## Volume per atom of crystals that contain aluminium: search for a target value

This section searches 9 crystals that contain aluminium for a volume per atom of 28.2 Å³, within 0.6 Å³. Calculations are done individually with UPET, using PET-MAD-S 1.6+D3(BJ).

The table below gives the mean atomic mass for each candidate.

<table>
<tr><th>candidate</th><th>structure</th><th>mean atomic mass (u)</th></tr>
<tr><td>AlGa6InAs4P4</td><td>P1</td><td>61.5</td></tr>
<tr><td>ScAlGaN3</td><td>I4mm</td><td>30.6</td></tr>
<tr><td>AlInAsP</td><td>P3m1</td><td>61.9</td></tr>
<tr><td>AlIn3Sb2P2</td><td>C2</td><td>84.6</td></tr>
<tr><td>AlGa2In3N6</td><td>Cm</td><td>49.6</td></tr>
<tr><td>AlInO3</td><td>R32</td><td>38.0</td></tr>
<tr><td>Al2BP2N</td><td>P3m1</td><td>23.5</td></tr>
<tr><td>ScAlInN3</td><td>Imm2</td><td>38.1</td></tr>
<tr><td>Li5AlO4</td><td>Pmmn</td><td>12.6</td></tr>
</table>

In earlier results for crystals that contain aluminium, mean atomic mass and volume per atom mostly increase together. Candidates are chosen accordingly.

1. The first candidate is Al2BP2N. Its volume per atom comes out as 13.9 Å³.
2. The result falls short of the target. The next candidate has a higher mean atomic mass: AlInAsP (61.9 u), which gives 23.9 Å³.
3. From a straight line through the two most recent results, the target lies at a mean atomic mass of about 78.4 u. The next run is therefore AlIn3Sb2P2 (mean atomic mass 84.6 u), giving 28.2 Å³.

This meets the target of 28.2 Å³, so the search ends with this crystal after three runs.